## A search among films that contain aluminium for a crystal with a given electron affinity

Among 8 films that contain aluminium, we seek one whose electron affinity equals 5.01 eV within 0.09 eV. The electron affinity is computed with PBE in ABINIT 10.8.3, for a single candidate per run. The crystal structures had been relaxed with PBEsol before these calculations.

The following table gives, for each candidate, the band gap as found in earlier calculations.

```
candidate       crystal structure                    film  band gap (eV)
Al3InO6(0001)                   –  9 Å, In at the surface          2.111
AlGa2P3(11-20)               P3m1                   5.8 Å          0.421
AlH3(010)                    Pnnm                  11.0 Å          2.907
AlN(10-10)               wurtzite                  16.2 Å          2.767
Al2Si2O7(001)                C2/c                   8.8 Å          4.774
AlP(110)              zinc blende                   7.7 Å          1.403
Al2O3(0001)                  R-3c                   6.5 Å          5.137
Sc5AlN6(10-10)               P31m                   5.4 Å          0.928
```

Among films that contain aluminium, a larger band gap mostly goes with a smaller electron affinity, as earlier results show. We use this to choose which candidate to calculate. For AlH3(010), the first candidate, the electron affinity is 3.36 eV. We are below the target and go to a smaller band gap: the calculation for AlGa2P3(11-20), with a band gap of 0.421 eV, yields 5.07 eV. This crystal is therefore the one we were looking for, and the search ends after two runs.